Calculations with PBEsol in Quantum ESPRESSO were used to find the biaxial strain in the (110) plane giving Cu3AsSe4 (I-42m) a volume per atom of 21.275 Å³, within 0.020 Å³. Runs were possible only at the following settings: 0, +0.5, +1 and +1.5 %.

A first run at 0 % gave 20.968 Å³. The next setting, +1 %, was chosen on the side indicated by the fact that stretching a crystal usually gives it more volume, as the value so far was too low. It gave 21.173 Å³.

From the last two runs, a linear estimate pointed to about +1.50 %. At +1.5 %, the nearest setting available, the result was 21.275 Å³. The result fell within the tolerance, and no further runs were needed.